For Sn (diamond), which strain along [001] under uniaxial stress gives a mean nearest-neighbour distance of 2.8357 Å? A result within 0.0005 Å counts. We find out with PBEsol in VASP. Only a fixed set of settings can be run: -1.6, -0.8, 0, +0.8 and +1.6 %.

At 0 %, the first run gives 2.8316 Å. With the value too low, we look to what we know: stretching a crystal usually moves its atoms apart. This points to +0.8 %, which gives 2.8341 Å. The linear estimate from the last two runs is about +1.31 %. The nearest setting is +1.6 %. There we get 2.8368 Å. Neither +0.8 % nor +1.6 % gives a result within the tolerance. These two settings sit next to each other, and 2.8357 Å lies between what they give. So there is no setting left to try. The nearest result comes from +1.6 %: 2.8368 Å. Joining the two results with a straight line gives about +1.27 % for the target.